Biaxial strain in the (0001) plane needed for a given density in LiBiO3 (R-3c)

The question here is at which biaxial strain in the (0001) plane the density of LiBiO3 (R-3c) reaches 6.91 g/cm³, within 0.02 g/cm³. It is answered with PBE calculations in VASP. Calculations for this entry are available only at -2, -1, 0, +1 and +2 %.

The opening run is made at 0 % and comes out at 7.05 g/cm³. So far the result is too high. It is known that stretching a crystal usually lowers its density, so +2 % is the natural next step, and it gives 6.90 g/cm³. The result lies within the allowed deviation from the target, so the search ends after two runs.